The elastic constant C11 of crystals of four elements and a search for a set value

We search 12 crystals of four elements for an elastic constant C11 of 227.93 GPa, allowing 5.00 GPa. One candidate at a time is calculated with PBE+D3(BJ) in VASP 6.6.1.

Before the search, the mean nearest-neighbour distance of each candidate is known from previous calculations, as listed below.

| candidate | structure | mean nearest-neighbour distance (Å) |
|---|---|---|
| Sb2Te2ICl | P3m1 | 2.9887 |
| W2Mo2TeS7 | P3m1 | 2.4324 |
| NbSnSe2S2 | P3m1 | 2.5845 |
| Cs2NaGaF6 | Fm-3m | 2.2276 |
| Pt2TeSe2S | P3m1 | 2.5325 |
| ReWTeSe3 | P3m1 | 2.5598 |
| WMoTe2S2 | P-6m2 | 2.5667 |
| As2Te2ICl | P3m1 | 2.8225 |
| LuTlPI | R3m | 2.8594 |
| ZnCdAsI | P3m1 | 2.5978 |
| Al4TeSeS2 | P3m1 | 2.4385 |
| Bi2Te2ICl | P3m1 | 3.0526 |

Among crystals of four elements, a larger mean nearest-neighbour distance mostly goes with a lower elastic constant C11, as earlier results show. The search uses this to pick candidates.

1. We start with Bi2Te2ICl and obtain 47.29 GPa.
2. Too low, so we move to a smaller mean nearest-neighbour distance. For W2Mo2TeS7, with 2.4324 Å, the result is 230.52 GPa.

This is the crystal sought. It was found after two runs.